Tuning the minimum direct gap of SrSe (rock salt) by biaxial strain in the (001) plane

Looking for the biaxial strain in the (001) plane that gives SrSe (rock salt) a minimum direct gap of 4.26 eV (within 0.02 eV). Using PBE0 in PySCF 2.15.1. Before these runs, all structures were relaxed with PBEsol. We can compute at 0, +1, +2 and +3 % and at no other settings.

Started at 0 %. Result: 4.59 eV.

Too high at the first run, which sat at the edge of the settings. So we can only go one way. The next run uses +2 %. Result: 4.38 eV.

A line through the last two points hits the target near +3.1 %. Closest option is +3 %. Got 4.27 eV.

This is within the tolerance of the target. The search ends.

Here are the runs in the order they were done.

```
strain (%),minimum direct gap (eV)
0,4.59
2,4.38
3,4.27
```